The task is to find the biaxial strain in the (001) plane at which SrSnO3 (Imma) has a volume per atom of 14.11 Å³, within 0.03 Å³. For this, calculations are made with PBE+D3(BJ) in CP2K 2026.2. It should be kept in mind that runs are possible at -1.5, -0.75, 0, +0.75 and +1.5 % and at no other settings.

To begin with, a calculation is made at 0 %. It gives 13.82 Å³.

The result obtained so far is too low. This can be corrected by using the fact that stretching a crystal usually gives it more volume. On that basis +1.5 % is chosen, giving 14.11 Å³. The required accuracy has been reached, and the search is finished with two runs.